The aim is to find which of 11 crystals of three elements has a band gap of 0.75 eV, within 0.08 eV. The band gap is calculated for one candidate at a time, with PBE+D4 in CP2K. Before these calculations, all structures were relaxed with PBE. The candidates and their known mean atomic masses are listed below.

| candidate | structure | mean atomic mass (u) |
|---|---|---|
| MgZn3O4 | P-43m | 35.56 |
| Rb3AuO2 | R-3c | 80.90 |
| SrMgF4 | P4/mmm | 31.32 |
| Al5Sb2As3 | Imm2 | 60.32 |
| BiSbO4 | Cmmm | 65.79 |
| Hg3Cl2O2 | P2_1/c | 100.67 |
| Hg2SeS | P3m1 | 128.05 |
| In2AsP | R3m | 83.88 |
| In3As2P | Imm2 | 87.55 |
| MgZnO2 | P-4m2 | 30.42 |
| AgAsO3 | C2/c | 46.16 |

Earlier results for crystals of three elements show that those with a higher mean atomic mass mostly have a smaller band gap. This guides the choice of candidates.

Beginning with MgZn3O4, the calculated band gap is 1.24 eV.

Since the result is too high, AgAsO3 is chosen next for its higher mean atomic mass of 46.16 u. It yields 0.80 eV.

This value is within the tolerance. The search thus ends after two runs with this crystal.